At what thickness of a film with (11-20) faces does the mean nearest-neighbour distance of LiGaO2 (R-3m) reach 1.9205 Å, to within 0.0020 Å? This is answered with a series of LDA calculations in Quantum ESPRESSO 7.5. The permitted settings are fixed at 4.3, 5.8, 7.2 and 8.7 Å, and no other values can be requested.

A first calculation at 5.8 Å returns 1.8870 Å. The result falls short of the target. To establish the direction, a further run is made at 7.2 Å, returning 1.9026 Å. This moves towards the target without reaching it. Continuing in the same direction, 8.7 Å gives 1.9203 Å. This meets the target of 1.9205 Å within the tolerance, which concludes the search.